Among 10 crystals that contain titanium, the one with a density of 5.3 g/cm³, within 0.1 g/cm³, is sought. The density is calculated for one candidate at a time, with PBE+D3(BJ) in VASP. The mean atomic mass of each candidate is available beforehand. It is shown here.

| candidate | structure | mean atomic mass (u) |
|---|---|---|
| TiTaSe2S2 | P-6m2 | 75.15 |
| Ti2CS2 | I4/mmm | 34.37 |
| TiZnBi2O6 | P4mm | 62.72 |
| TiTa2MoS8 | Pmm2 | 63.52 |
| Hf2Ti2Br3N4Cl | Pm | 65.33 |
| TiV3Se4S4 | P-6m2 | 53.73 |
| TiSn3Se5S3 | P3m1 | 74.59 |
| TiVMo2Te8 | Pm | 109.29 |
| TiPt2S6 | P-3m1 | 70.04 |
| TiTaTe2S2 | C2/m | 91.36 |

For crystals that contain titanium, earlier results indicate that mean atomic mass and density mostly rise together. The candidates are chosen with this in mind. A first calculation is made for TiVMo2Te8. It gives 7.6 g/cm³. Too high a value is found. Next comes TiSn3Se5S3, whose mean atomic mass is lower, at 74.59 u. The result is 5.3 g/cm³. This crystal meets the requirement. The search is finished after two runs.